Volume per atom of LuGaO3 (P6_3/mmc) and the strain along [1-100] under uniaxial stress required for a given value

The task is to find the strain along [1-100] under uniaxial stress at which LuGaO3 (P6_3/mmc) has a volume per atom of 11.61 Å³, to within 0.01 Å³. The answer is sought through PBEsol calculations in VASP 6.6.1. The settings open to calculation are restricted to -3.6, -2.4, -1.2 and 0 %.

At 0 %, the starting point, the result is 11.70 Å³.

The search has so far produced a value that is too high. Because stretching a crystal usually gives it more volume, it proceeds to −2.4 %, where the result is 11.61 Å³. That result lies within the tolerance, and the search is complete.